### Search for a chosen density among crystals of two elements

The search looks among 12 crystals of two elements for one with a density of 4.216 g/cm³, within 0.400 g/cm³. Each candidate is calculated in turn with r2SCAN in the unnamed plane-wave code. The mean atomic mass is already available for each candidate. It is shown in the table.

| candidate | structure | mean atomic mass (u) |
|---|---|---|
| ZnF2 | fluorite | 34.5 |
| Ta8Au | I4/mmm | 182.7 |
| Al5Mo | P6_322 | 38.5 |
| Cu2O | Pn-3m | 47.7 |
| NbPd3 | I4/mmm | 103.0 |
| Pt3Si2 | P-3m1 | 128.3 |
| GeSn | NiAs type | 95.7 |
| SnC | wurtzite | 65.4 |
| TaN | I4_1md | 97.5 |
| Mo3Sn | Pm-3n | 101.6 |
| Al7Pb | R-3m | 49.5 |
| WO2 | rutile | 71.9 |

Among crystals of two elements, a higher mean atomic mass mostly goes with a higher density, according to earlier results. The search made use of this. The search begins with SnC, which gives 6.762 g/cm³. The result is above the target. So the next candidate has a lower mean atomic mass: Al5Mo, at 38.5 u. It gives 4.223 g/cm³. The crystal meets the condition. The search took two runs.